Matching a target density within crystals of two elements

The question is which of 11 crystals of two elements reaches a density of 3.989 g/cm³, within 0.300 g/cm³. Each candidate is calculated in turn, with SevenNet-0 in SevenNet. The mean atomic mass is already known for each candidate:

```
candidate	structure	mean atomic mass (u)
Sc3Al	P6_3/mmc	40.46
HfCo2	cubic Laves	98.79
GeTe	NiAs type	100.11
MnN	rock salt	34.47
BaO	rock salt	76.66
Si3Ge5	R3m	55.93
Fe4N	Pm-3m	47.48
NbFe2	P6_3/mmc	68.20
PtRu5	Pmmn	116.74
CdPd	P4/mmm	109.41
MgMn	CsCl type	39.62
```

The choice uses a trend seen before in crystals of two elements. Crystals of this kind with a higher mean atomic mass mostly have a higher density. Run 1 is for CdPd. It gives 10.322 g/cm³. The last result is too high, so the search moves to a lower mean atomic mass. Si3Ge5 (55.93 u) gives 4.189 g/cm³. It matches 3.989 g/cm³ within the tolerance. The search ends with this crystal.